Search among crystals that contain fluorine for a target minimum direct gap

Among 11 crystals that contain fluorine, which one has a minimum direct gap of 2.7 eV, within 0.2 eV? LDA calculations in FLEUR are run for one candidate at a time. Relaxation of the structures was done earlier, with PBE. Candidates and their known mean atomic mass:

```
candidate                  mean atomic mass (u)
BaPbI2F2 (R-3m)                             106
CaClF (P6_3/mmc)                             32
KMgF3 (cubic perovskite)                     24
MgF2 (rutile)                                21
ScAuF4 (R-3m)                                53
AlF3 (ReO3 type)                             21
Cd2PbF6 (I4/mmm)                             61
CsPbF3 (cubic perovskite)                    79
CaF2 (fluorite)                              26
KNaZn2F6 (Fm-3m)                             31
Ca3PbF8 (Cmmm)                               40
```

For crystals that contain fluorine, earlier results indicate that the minimum direct gap is mostly smaller where the mean atomic mass is higher. The search uses this to decide which candidate to try.

The first candidate is MgF2. Its minimum direct gap is 6.5 eV. Too high. Next is a crystal with a higher mean atomic mass, Cd2PbF6 at 61 u. Result: 3.1 eV. That is too high. So the next candidate has a higher mean atomic mass: CsPbF3, with 79 u. It gives 2.8 eV. That matches 2.7 eV. Search done after three runs.